Tuning the band gap of Mg3AsP (Cmme) by strain along [001] under uniaxial stress

The task is to find the strain along [001] under uniaxial stress at which the band gap of Mg3AsP (Cmme) reaches 0.558 eV, within 0.008 eV. This is determined by calculations with revPBE in GPAW. All calculations used geometries relaxed beforehand with PBEsol. Runs are limited to -2.4, -1.2, 0, +1.2 and +2.4 %.

At -1.2 %, the calculated value is 0.598 eV.

This is above the target. Since one run does not show which direction to take, a second run is made at -2.4 %. It gives 0.640 eV.

The linear estimate is -0.1 %. The next run is therefore at 0 %, and it gives 0.557 eV.

This meets the target of 0.558 eV within the tolerance, and the search stops here.